**Searching crystals of two elements for a wanted transverse speed of sound**

Goal: a transverse speed of sound of 4.08 km/s, within 0.10 km/s. Candidates: 15 crystals of two elements. Method: r2SCAN in VASP 6.6.1, one candidate per run.

The mean atomic mass is already known for each candidate. The table lists it.

```
candidate,structure,mean atomic mass (u)
WMo,Cmmm,139.9
Si5Ge,P3m1,35.5
VRh3,Cu3Au type,89.9
Si3Ge,C2/m,39.2
TaPd,R-3m,143.7
ScAs,rock salt,59.9
SnS2,I-42d,60.9
AuSi,NiAs type,112.5
Nb3Pt,Pm-3n,118.4
OsO3,ReO3 type,59.6
Si3Ge,P-4m2,39.2
NbN,I4_1md,53.5
CrTe,rock salt,89.8
CoF2,rutile,32.3
BaH2,Pnma,46.4
```

In crystals of two elements, mean atomic mass and transverse speed of sound mostly move in opposite directions: a higher mean atomic mass goes with a lower transverse speed of sound. Earlier results show this, and we use it here.

The first candidate is VRh3. Its transverse speed of sound comes out at 3.90 km/s. This is too low. So the next crystal should have a lower mean atomic mass. We take CrTe, with mean atomic mass 89.8 u. It gives 2.32 km/s. The result for CrTe moved away from the target. This goes against the rule of thumb. So mean atomic mass is not all that counts. The search goes on. Since the result is too low, we choose a crystal with a lower mean atomic mass. This is Si5Ge, at 35.5 u. Its result is 4.85 km/s. From a straight line through the two most recent points, a mean atomic mass of about 52.0 u is expected to meet the target. Among those left, NbN (53.5 u) is nearest, and its result is 5.48 km/s. NbN breaks the rule of thumb. Its result moved away from the target. Clearly mean atomic mass is not the only factor. We go on. Since the result is too high, we choose a crystal with a higher mean atomic mass. This is SnS2, at 60.9 u. Its result is 1.54 km/s. A straight line through the last two results reaches the target at a mean atomic mass near 56.1 u. The closest candidate still left is OsO3 (59.6 u), which gives 4.06 km/s. So this is the crystal we were looking for.